### A target effective hole mass among crystals that contain cerium

We searched 8 crystals that contain cerium for an effective hole mass of 0.9 mₑ (tolerance 0.1 mₑ), calculating one candidate after another with PBE in GPAW. Previous calculations provide the band gap for every candidate, listed below.

| candidate | band gap (eV) |
|---|---|
| Li8CeO6 (R-3) | 2.5 |
| CaCeZr2O7 (Imma) | 1.1 |
| CeZr3O8 (Pm-3m) | 2.0 |
| CeAg2As2 (P-3m1) | 0.4 |
| CeSO (half-Heusler) | 1.1 |
| SrCeO3 (P3m1) | 1.8 |
| CeSeO (half-Heusler) | 0.9 |
| CeTeO (half-Heusler) | 0.7 |

The choice is guided by earlier results for crystals that contain cerium: in these, a larger band gap usually comes with a larger effective hole mass.

Starting with CeSeO, we obtain 1.2 mₑ. Too high. A smaller band gap should help, so CeTeO (0.7 eV) comes next, giving 1.3 mₑ. With CeTeO the result drifted away from the target, against expectation from the band gap. So the band gap is not all that counts, and we went on. Because the last result is too high, CeAg2As2 is chosen next for its smaller band gap, 0.4 eV. It yields 0.9 mₑ. This is the crystal sought, so the search ends here.